Search among single layers for a given electron affinity

Among 12 single layers, one with an electron affinity of 5.3 eV, within 0.1 eV, is sought. The electron affinity is obtained with r2SCAN in VASP, one candidate per run. The crystal structures were relaxed with PBE before these calculations. Earlier calculations give the band gap for every candidate, as shown in the following table.

| candidate | band gap (eV) |
|---|---|
| Ge2Sb2S5 | 0.8 |
| LiGaCl4 | 3.9 |
| Bi4Te3S3 | 0.7 |
| LiAlCl4 | 5.4 |
| MoSeS | 1.6 |
| TiS2 | 1.0 |
| BaGeO2 | 2.5 |
| As2SeS2 | 2.3 |
| LiInCl4 | 4.0 |
| Bi2Te3 | 1.3 |
| Hg2WO4 | 2.9 |
| TiSnS4 | 0.4 |

The candidates are single layers. For such single layers, earlier results link a larger band gap with a smaller electron affinity in most cases. The choice relies on this link.

The first calculation, for TiSnS4, yields an electron affinity of 6.4 eV.

To bring the value down, Bi2Te3 is calculated next, with a larger band gap of 1.3 eV. It yields 4.4 eV.

To bring the value up, Bi4Te3S3 is calculated next, with a smaller band gap of 0.7 eV. It yields 5.0 eV.

No remaining candidate has a band gap between 0.4 eV and 0.7 eV, which is where the results and the search rule place the wanted crystal. The search therefore ends without a match after three runs. Of the crystals computed, Bi4Te3S3 came closest, with 5.0 eV.